The question here is at which pressure the lattice parameter c of InCuAg2 (P3m1) reaches 8.8218 Å, within 0.0200 Å. I answer it with calculations using PBEsol in VASP. The setup allows runs at 0, 4, 8, 12 and 16 GPa, with no settings in between or beyond these.

At 4 GPa the result is 8.8881 Å.

So far the result is too high. It is known that pressure usually shortens the lattice parameters. That points to 12 GPa as the next setting, and it gives 8.7394 Å.

Linearly, the last two runs point to about 7.6 GPa. The run at 8 GPa, as close as the settings allow, gives 8.8101 Å.

The result is within the tolerance, so no further runs are needed. The search took three runs in total.